Using PBE in GPAW, candidates from 10 crystals that contain oxygen are calculated one after another until one has a band gap of 2.772 eV, within 0.100 eV. Known formation energy of the candidates, from earlier calculations, is listed below.

```
candidate  structure  formation energy (eV/atom)
TiVO4           Pmmm                      −2.621
W3MoO12          R-3                      −2.051
WSO6             R-3                      −1.187
ZrHf2O6         Immm                      −3.386
CuScO2        P4/mmm                      −1.763
LaScO3          P2/m                      −3.320
ZrTiSn2O8        I-4                      −2.319
V2O5            C2/c                      −2.152
ZrHfO4        P4/mmm                      −3.386
Si2GeSnO8         P3                      −2.038
```

Guide for crystals that contain oxygen, from earlier results: a higher formation energy mostly comes with a smaller band gap. First: CuScO2, with a band gap of 0.000 eV. The result falls short, so the search moves to a lower formation energy: LaScO3 (−3.320 eV/atom) yields 2.819 eV. This is the crystal the search was for, and no further candidate is checked.